**Finding a crystal with a chosen density among crystals that contain aluminium**

Which of these 9 crystals that contain aluminium has a density of 4.525 g/cm³, to within 0.070 g/cm³? To find out, we calculate the density for one candidate at a time, using PBE in the unnamed plane-wave code. We already know the mean atomic mass of every candidate. It is shown in the table below.

| candidate | structure | mean atomic mass (u) |
|---|---|---|
| SrAl3O2 | P6/mmm | 33 |
| Al2BN3 | R-3m | 18 |
| Al4Cu | I4/mmm | 34 |
| AlP5 | P4/mmm | 30 |
| Al3InSb4 | P-4m2 | 85 |
| Al3Ru | P6/mmm | 46 |
| La3Al4As | Pm-3m | 75 |
| AlGa2N2 | P6/mmm | 39 |
| AlPt | P2_13 | 111 |

Earlier results for crystals that contain aluminium show that those with a higher mean atomic mass mostly have a higher density as well. We can use this to guide our choice among the candidates.

1. We start with AlP5, whose density comes out as 2.625 g/cm³.
2. Since the value is too low, a crystal with a higher mean atomic mass is chosen next. This is Al3Ru, with 46 u, and it gives 4.442 g/cm³.
3. Too low, so next comes Al3InSb4 with a higher mean atomic mass of 85 u, giving 4.484 g/cm³.

This lies close enough to 4.525 g/cm³, so the search ends with this crystal after three runs.